Which of 15 crystals that contain lithium has a minimum optical phonon frequency of 165.8 cm⁻¹, within 9.0 cm⁻¹? The minimum optical phonon frequency is calculated with r2SCAN in GPAW 26.7.0, one candidate at a time.

The mean atomic mass of each candidate is known in advance:

```json
[
  {"candidate": "LiAlSi", "structure": "half-Heusler", "mean atomic mass (u)": 21},
  {"candidate": "LiZnP", "structure": "half-Heusler", "mean atomic mass (u)": 34},
  {"candidate": "LiPb", "structure": "Fd-3m", "mean atomic mass (u)": 107},
  {"candidate": "Li2GaRh", "structure": "F-43m", "mean atomic mass (u)": 47},
  {"candidate": "LiBiSe2", "structure": "P4mm", "mean atomic mass (u)": 93},
  {"candidate": "LiGa2Ag", "structure": "Heusler", "mean atomic mass (u)": 64},
  {"candidate": "LiMgCd", "structure": "half-Heusler", "mean atomic mass (u)": 48},
  {"candidate": "LiCl", "structure": "wurtzite", "mean atomic mass (u)": 21},
  {"candidate": "NaLi2As", "structure": "Heusler", "mean atomic mass (u)": 28},
  {"candidate": "LiSnPb2", "structure": "Heusler", "mean atomic mass (u)": 135},
  {"candidate": "Li2Se", "structure": "antifluorite", "mean atomic mass (u)": 31},
  {"candidate": "Li2AgSb", "structure": "Heusler", "mean atomic mass (u)": 61},
  {"candidate": "LiMgPdSn", "structure": "F-43m", "mean atomic mass (u)": 64},
  {"candidate": "Li3Hg", "structure": "Fm-3m", "mean atomic mass (u)": 55},
  {"candidate": "Li2CdPb", "structure": "Heusler", "mean atomic mass (u)": 83}
]
```

Among crystals that contain lithium, a higher mean atomic mass has mostly gone with a lower minimum optical phonon frequency in earlier results, and the search uses this as a guide.

Candidate 1, LiGa2Ag, yields 119.1 cm⁻¹.

To bring the value up, Li2GaRh is chosen for its lower mean atomic mass of 47 u. It yields 174.6 cm⁻¹.

The search therefore ends: this is the crystal sought.